At which biaxial strain in the (001) plane does the effective electron mass of ZrHfO4 (Pmmn) reach 0.93 mₑ, within 0.01 mₑ? We answer this with PBEsol calculations in SIESTA. Geometries were taken from an earlier relaxation with r2SCAN. The available settings are -1.5, -0.75, 0, +0.75 and +1.5 %. No other settings can be run.

Starting at 0 % yields 0.91 mₑ. Below target. With only one run the direction is unclear, so we test -1.5 %, which gives 0.96 mₑ. A linear estimate from the last two runs points to about -0.60 %. We run the nearest setting, -0.75 %, and get 0.93 mₑ. The result meets the tolerance. We stop here.